Screening crystals of space group R-3m by elastic constant C13

Which of 8 crystals of space group R-3m has an elastic constant C13 of 58.6 GPa, within 3.0 GPa? The elastic constant C13 is calculated for one candidate at a time with LDA in CP2K 2026.2. From earlier calculations, the volume per atom of every candidate is already known:

<table>
<tr><th>candidate</th><th>volume per atom (Å³)</th></tr>
<tr><td>Cd2SeS</td><td>20.7</td></tr>
<tr><td>La2Se3</td><td>31.3</td></tr>
<tr><td>Ti2CO</td><td>9.5</td></tr>
<tr><td>In2SbP</td><td>23.4</td></tr>
<tr><td>KScTe2</td><td>30.2</td></tr>
<tr><td>Al3GaH12</td><td>11.2</td></tr>
<tr><td>CoNiGe4</td><td>14.4</td></tr>
<tr><td>CdPbSe2</td><td>24.4</td></tr>
</table>

For crystals of space group R-3m, earlier results give a useful rule: when the volume per atom is larger, the elastic constant C13 is mostly lower. The choice below follows this rule. First, La2Se3 is calculated. The result is an elastic constant C13 of 14.8 GPa. The result is below the target. The next choice is a crystal with a smaller volume per atom: CdPbSe2, at 24.4 Å³. It gives 52.0 GPa. Linear estimate from the last two results: volume per atom about 23.2 Å³. The nearest remaining candidate, In2SbP at 23.4 Å³, gives 53.3 GPa. Too low. Following the rule of thumb, we pick Cd2SeS, with a smaller volume per atom of 20.7 Å³. The result is 60.3 GPa. No further crystals need to be checked, because this result is within the tolerance. This crystal is the one that was looked for.